The target is a volume per atom of 25.27 Å³ for WBiI (P-6m2), with a tolerance of 0.10 Å³, and the setting to be varied is the pressure. The calculations are done with rev-vdW-DF2 in VASP. It should be kept in mind that the runs are restricted to the settings 0, 1, 2 and 4 GPa.

The first calculation, at 0 GPa, gives 25.47 Å³.

So far the value is too high. Since pressure lowers the volume per atom, the next setting should lie on the side that corrects this, and 1 GPa was chosen. It gave 24.94 Å³.

Since the target of 25.27 Å³ falls between the results for 0 GPa and 1 GPa, and these are neighbouring settings, no setting in between is available to try. Neither result is within the tolerance, so the search stops here. The better of the two is 0 GPa, with 25.47 Å³, and interpolating linearly gives about 0.4 GPa as the point where the target would be met.